Task: among 11 crystals of space group Cmc2_1, find one with a band gap of 1.16 eV, within 0.10 eV. Each candidate is calculated separately with PBE+D3(BJ) in VASP.

From earlier calculations, the volume per atom is already known for each candidate:

```
candidate  volume per atom (Å³)
MgSn2O3                    16.9
HfGeTe4                    28.1
ScHS2                      18.9
Al3BN4                      9.2
AlHO2                       8.0
SiP                        19.6
SeS3                       21.1
HfSiTe4                    27.4
ZrPbTe4                    31.2
BrF3                       17.0
ZrTiTe4                    26.5
```

In earlier results for crystals of space group Cmc2_1, crystals with a larger volume per atom mostly show a smaller band gap. That is the rule used here to select candidates.

The first candidate is Al3BN4, with a band gap of 3.73 eV. With the value above the target, SiP is chosen for its larger volume per atom of 19.6 Å³. It yields 1.02 eV. The last two results, joined by a straight line, point to a volume per atom of about 19.1 Å³. Of those left, ScHS2 with 18.9 Å³ is nearest. It yields 1.10 eV. Here the search ends, since this is the crystal we wanted.